# A search over the pressure for a target change in volume per atom in Li2TaNbO6 (R-3)

The question here is at which pressure the change in volume per atom of Li2TaNbO6 (R-3) reaches -7.891 %, within 0.300 %. Calculations with CHGNet 0.3.0 in the chgnet package answer it. Keep in mind that we can only run the calculations at 3, 6, 9 and 12 GPa, so the answer has to be one of those settings.

At 9 GPa, the starting point, the result is -6.322 %.

This is above the target. With only one point it is not clear in which direction to move, so I tried 6 GPa next, which gives -4.570 %.

A straight line through the last two runs reaches the target at about 11.7 GPa. The nearest setting available is 12 GPa, which gives -8.078 %.

That is within the tolerance, so the search stops here.